The strain along [11-20] under uniaxial stress at which Ti (hcp) reaches the wanted volume per atom

You wanted to know what strain along [11-20] under uniaxial stress brings the volume per atom of Ti (hcp) to 17.151 Å³, give or take 0.007 Å³. I ran HSE06 calculations in the unnamed plane-wave code to find out. The calculations can only be run at -1, -0.5, 0, +0.5 and +1 %.

Starting at 0 %, I obtained 17.186 Å³. Because stretching a crystal usually gives it more volume, a value that is too high tells you which side of the range to search. I therefore went to -1 % and got 17.117 Å³.

Going by a straight line through the two most recent runs, the target should lie near -0.51 %. I used the nearest available setting, -0.5 %, which gave 17.153 Å³. That falls within the tolerance, so no further runs were needed.